Aim: among 12 crystals that contain rhenium, find one with a mean nearest-neighbour distance of 2.47 Å, within 0.03 Å. Candidates are calculated one by one with PBEsol in VASP. The table gives the known mean atomic mass of each candidate.

| candidate | mean atomic mass (u) |
|---|---|
| Ga3Re (P4_2/mnm) | 98.84 |
| Re2Si (P6_3/mmc) | 133.50 |
| TiNbRe2 (C2/m) | 128.30 |
| ReMo3 (P4/mmm) | 118.52 |
| ZnReS4 (P2/m) | 63.31 |
| CoReP (Pnma) | 92.04 |
| ScTaZnRe (F-43m) | 119.37 |
| CoReGe2 (P2_1) | 97.60 |
| VRe (CsCl type) | 118.58 |
| NbReW (Cmme) | 154.32 |
| Na3Li2ReO6 (C2) | 30.42 |
| ReB2 (P6_3/mmc) | 69.28 |

Among crystals that contain rhenium, those with a higher mean atomic mass have mostly had a larger mean nearest-neighbour distance in earlier results. The choice follows this trend.

First candidate: ReMo3, with a mean nearest-neighbour distance of 2.70 Å. Since the value is above the target, CoReGe2 follows, with its lower mean atomic mass of 97.60 u. It gives 2.39 Å. The last two results, joined by a straight line, place the target near a mean atomic mass of 103.00 u. Of the remaining candidates, Ga3Re (98.84 u) is closest. Result 2.49 Å. This crystal meets the target within tolerance, found after three runs. End of search.